We search 11 crystals of two elements for one with a maximum zone-centre phonon frequency without LO shift of 896.2 cm⁻¹ (to within 30.0 cm⁻¹), calculating candidates one by one with PET-OMAD-S+D3(BJ) in UPET.

Earlier calculations give the mean nearest-neighbour distance of each candidate, listed below.

| candidate | mean nearest-neighbour distance (Å) |
|---|---|
| SiS2 (P6_222) | 2.13 |
| WS2 (R3m) | 2.39 |
| NiO2 (P-3m1) | 1.86 |
| TiO2 (P3_221) | 1.80 |
| CdSe (wurtzite) | 2.61 |
| Sb2Se3 (R-3m) | 2.81 |
| InBr (Cmcm) | 2.96 |
| SiC (P6_3mc) | 1.87 |
| GeO2 (P3_221) | 1.75 |
| Al2O3 (R-3c) | 1.85 |
| Si3N4 (P6_3/m) | 1.73 |

Earlier results for crystals of two elements show that those with a larger mean nearest-neighbour distance mostly have a lower maximum zone-centre phonon frequency without LO shift, which guides our choice among them.

1. Our first calculation, for TiO2, yields 979.0 cm⁻¹.
2. To bring the value down, the search moves to a larger mean nearest-neighbour distance and takes SiC (1.87 Å), which gives 916.4 cm⁻¹.

The search ends here, since this crystal is the one that matches 896.2 cm⁻¹.